Which of 15 crystals of space group Cm has a Debye temperature of 1368.07 K, within 20.00 K? The Debye temperature is calculated with PBEsol in Quantum ESPRESSO 7.5, one candidate at a time. Here are the mean nearest-neighbour distances of all candidates, taken from earlier calculations.

| candidate | mean nearest-neighbour distance (Å) |
|---|---|
| Y2SiGeO7 | 1.78 |
| CdHgS2 | 2.53 |
| Ga2Se2S | 2.35 |
| In2Se2S | 2.53 |
| Al4As3P | 2.42 |
| Sc2AlInN4 | 2.15 |
| NbAsP | 2.51 |
| Al4SbAs3 | 2.48 |
| Na4SiGeO6 | 1.88 |
| AlB3N4 | 1.60 |
| MgCd2Te2Se | 2.67 |
| MgCdTe2 | 2.79 |
| Al2Se2S | 2.33 |
| Li4SiGeO6 | 1.76 |
| AlGaInN3 | 1.95 |

Earlier results for crystals of space group Cm show that those with a larger mean nearest-neighbour distance mostly have a lower Debye temperature. This guides the choice of the next candidate.

The search begins with Al2Se2S, whose Debye temperature is 277.90 K.

The result is too low. We move to a crystal with a smaller mean nearest-neighbour distance, AlB3N4 (1.60 Å), which gives 1380.91 K.

That matches the target 1368.07 K within the tolerance, and the search ends after two runs.